We calculate the effective hole mass of 8 single layers with PBE+D3 in CP2K 2026.2, one candidate at a time, until one comes within 0.100 mₑ of 3.488 mₑ.

Earlier calculations give the minimum direct gap of all candidates, collected in the following table.

| candidate | minimum direct gap (eV) |
|---|---|
| BiSbTe2Se | 1.10 |
| GaInTeSe | 0.48 |
| SnSe2 | 1.10 |
| Cd2SbPS6 | 1.52 |
| SiPH6F | 5.50 |
| GePH6F | 5.06 |
| ZnSn3O4 | 2.71 |
| PbO | 2.80 |

In earlier results for single layers, the effective hole mass was mostly larger where the minimum direct gap was larger. We use that to pick the next candidate. Our first calculation is for BiSbTe2Se, with a result of 0.731 mₑ. Since we fell short, the next choice is GePH6F, with a larger minimum direct gap of 5.06 eV. Its result is 3.485 mₑ. This crystal meets the target within the tolerance. The search took two runs in total.